Which of the crystals of four elements has the wanted minimum direct gap

The task is to find, among 12 crystals of four elements, one with a minimum direct gap of 1.542 eV, within 0.080 eV. Candidates are calculated one by one with revPBE in ABINIT 10.8.3. The crystal structures were relaxed beforehand with PBE. Already known for all candidates is the mean atomic mass, listed here:

```
candidate    structure  mean atomic mass (u)
Zn3Cd3Se2S4       P3m1                    68
Cd3Pb2TeSe4         Cm                   120
Ru2Sb2TeS         P2_1                   101
Cs2GeSnI6         P4/m                   122
Li2TaNbO6           R3                    38
HfSi2SnO8        I-4m2                    40
MgZnSeS            R3m                    50
AlGa5As5P         P3m1                    65
SrTi2PbO6        Fm-3m                    49
Al2GaAsP2         P3m1                    43
SrTi2SnO6        Fm-3m                    40
HfTiSi2O8        I-4m2                    34
```

The choice is guided by earlier results. For crystals of four elements, a higher mean atomic mass mostly means a smaller minimum direct gap.

Li2TaNbO6 is calculated first and gives 4.165 eV.

Too high. Next comes Cd3Pb2TeSe4, whose mean atomic mass is higher at 120 u. Its result is 1.245 eV.

Since the result is too low, the next choice is Ru2Sb2TeS, with a lower mean atomic mass of 101 u. The calculation gives 0.787 eV.

The result for Ru2Sb2TeS moved away from the target, against the rule of thumb. So the mean atomic mass is not all that counts. The search continues. Since the result is too low, the next choice is Zn3Cd3Se2S4, with a lower mean atomic mass of 68 u. The calculation gives 0.789 eV.

The value falls short. A lower mean atomic mass should help, so Al2GaAsP2 (43 u) is next. It gives 1.555 eV.

Its result lies within the tolerance of the target value, 1.542 eV. This crystal is the one sought.